At which biaxial strain in the (010) plane does the mean nearest-neighbour distance of PtIrSiGe (Pm) reach 2.4388 Å, within 0.0005 Å? Calculations with r2SCAN in VASP answer the question. Calculations are available only at -1.5, -0.75, 0, +0.75 and +1.5 %.

The first run, at 0 %, gives 2.4378 Å.

The value found up to this point is too low. Stretching a crystal usually moves its atoms apart, so the search moves to +0.75 %, where the result is 2.4402 Å. The settings 0 % and +0.75 % are neighbours, and the target of 2.4388 Å lies between their results, yet neither result falls within the tolerance. The closer of the two is 0 %, with 2.4378 Å. A straight line between the two results would reach the target at about +0.31 %.